# Finding the share of Y replaced by Lu at which Y2O3 (P-3m1) has the wanted electronic permittivity

Using r2SCAN in the unnamed plane-wave code, we search for the share of Y replaced by Lu that brings the electronic permittivity of Y2O3 (P-3m1) to 4.183, accepting any result within 0.006. Only the settings 0, 25, 50, 75 and 100 % are available for runs.

The search begins at 0 %, with a result of 4.112. The first run already used the setting at the end of the range, and its value came out too low. Only settings on one side remain, so the next run used 25 %, which gave 4.139. A linear estimate from the two most recent runs gives about 66 %. The nearest available setting is 75 %, which yields 4.197. We now know the target falls between 25 % and 75 %. The run at 50 %, inside that range, gives 4.167. The target of 4.183 lies between the results for 50 % and 75 %, which are neighbouring settings, but neither result falls within the tolerance. The closest is 75 %, at 4.197. A straight line between the two results reaches the target at about 63 %.